# Finding a crystal with a given formation energy among crystals that contain aluminium

Goal: a formation energy of −0.319 eV/atom, within 0.060 eV/atom. Candidates: 12 crystals that contain aluminium. Method: LDA in the unnamed plane-wave code, one candidate per run. The table below gives the known mean atomic mass of each candidate.

| candidate | structure | mean atomic mass (u) |
|---|---|---|
| Al2CuRu | Cmmm | 54.64 |
| Al3Hg | P-6m2 | 70.38 |
| NbAl10W | P312 | 45.55 |
| AlRu2Mo | Heusler | 81.27 |
| AlBPN | P-6m2 | 20.69 |
| YAl2N3 | P-3m1 | 30.82 |
| YSc2Al2N5 | Imm2 | 30.28 |
| Al3InSb4 | R3m | 85.35 |
| VAlO3 | R3c | 25.18 |
| AlAuO2 | P4/mmm | 63.99 |
| CrAl10W | P312 | 42.14 |
| AlGa4In3P8 | R3m | 56.13 |

Earlier results for crystals that contain aluminium help here. In these, the formation energy is mostly higher when the mean atomic mass is higher.

First candidate: Al3InSb4. Result: −0.123 eV/atom. That is too high. So a crystal with a lower mean atomic mass is next: AlRu2Mo, with 81.27 u. It gives −0.295 eV/atom. So this is the crystal we wanted. It meets −0.319 eV/atom.